In this exercise, the biaxial strain in the (001) plane is varied until the density of ScBN2 (C2/m) lies within 0.006 g/cm³ of 3.650 g/cm³. The density is calculated with SevenNet-l3i5 in SevenNet. You may choose from -2.4, -1.2, 0, +1.2 and +2.4 %, and no other settings are possible.

A first calculation at 0 % yields 3.632 g/cm³.

So far the result is too low, and it is known that stretching a crystal usually lowers its density. The search therefore continues with -1.2 % and obtains 3.660 g/cm³. Since 3.650 g/cm³ lies between the results for the adjacent settings -1.2 % and 0 %, and neither is within the tolerance, no available setting fits. The best we can report is -1.2 %, giving 3.660 g/cm³. Linear interpolation between the two suggests about -0.8 %.